The question is which of 11 crystals of space group R-3m has a formation energy of -2.7862 eV/atom, within 0.1000 eV/atom. I calculated the formation energy one candidate at a time with MACE-MPA-0 in MACE.

For each candidate, the mean nearest-neighbour distance is known from earlier calculations and is shown below.

| candidate | mean nearest-neighbour distance (Å) |
|---|---|
| CoNiSi4 | 2.3194 |
| AgSbS2 | 2.7941 |
| ScAl2CNO | 1.9730 |
| CdPbTe2 | 3.1282 |
| CdHg4Te4Se | 3.0196 |
| TiNi | 2.5930 |
| Ti3Nb2N5 | 2.1294 |
| K2ZrB2O6 | 1.7190 |
| LiRhO2 | 2.1157 |
| Al2FeCo4W | 2.4825 |
| NaLaO2 | 2.5015 |

For crystals of space group R-3m, earlier results show that those with a larger mean nearest-neighbour distance mostly have a higher formation energy, so I used that to guide the choice. The first candidate is CdPbTe2, and its formation energy comes out as -0.3720 eV/atom. Since the value is too high, the next choice is LiRhO2, whose mean nearest-neighbour distance is smaller at 2.1157 Å. The result is -1.3325 eV/atom. With the value too high, the next candidate is K2ZrB2O6, with a smaller mean nearest-neighbour distance (1.7190 Å). It yields -2.7534 eV/atom. This is the one, and the search ends here.